### Density of SrCaSn2O6 (P4/mmm) as a function of pressure

Aim: find the pressure at which SrCaSn2O6 (P4/mmm) has a density of 5.663 g/cm³, within 0.010 g/cm³. Method: MACE-MPA-0, run in MACE. The choice is restricted to 0, 1.5, 3 and 6 GPa.

The first run, at 0 GPa, gives 5.602 g/cm³. So far the result is too low. It is known that pressure raises the density. The search therefore moves to 1.5 GPa, which gives 5.659 g/cm³. The result is within the tolerance. The search is complete after two runs.